For MgTe (wurtzite), we search for the pressure that brings the lattice parameter c to 7.3318 Å. A result within 0.0100 Å counts as a match. The method is rSCAN, and the program is VASP. The runs are limited to 0, 1, 2, 3 and 4 GPa.

The first result, at 0 GPa, is 7.4551 Å. The result was too high, so the setting had to change. From physics, pressure usually shortens the lattice parameters. This points to 1 GPa, which gave 7.3924 Å.

From the last two runs, a straight line puts the target near 2.0 GPa. We use 2 GPa, which is nearest. This gives 7.3364 Å. This is within the tolerance, and the search is finished.